**Screening single layers for a target ionisation energy**

Target: an ionisation energy of 6.11 eV, within 0.04 eV, among 10 single layers. Each candidate is calculated separately with PBEsol in SIESTA. Structures: relaxed earlier with PBE, then used as they were.

For each candidate, the band gap from earlier calculations is as follows.

| candidate | band gap (eV) |
|---|---|
| PtSnS4 | 1.214 |
| Sn2Se3S | 0.782 |
| Si2GeP3 | 1.740 |
| SiP | 1.810 |
| ZrSnS4 | 0.180 |
| GeP | 1.617 |
| Sc4Se3S3 | 1.538 |
| Zr2Se3S | 0.510 |
| SiGe5P6 | 1.548 |
| Si5GeP6 | 1.799 |

Earlier results for single layers show that those with a larger band gap mostly have a lower ionisation energy. That guides which candidate to try.

I started with GeP, which gives an ionisation energy of 5.56 eV. The result is below the target, so the next candidate should have a smaller band gap. Sn2Se3S has 0.782 eV and comes out at 6.13 eV. Sn2Se3S meets the target of 6.11 eV with 6.13 eV, after two runs.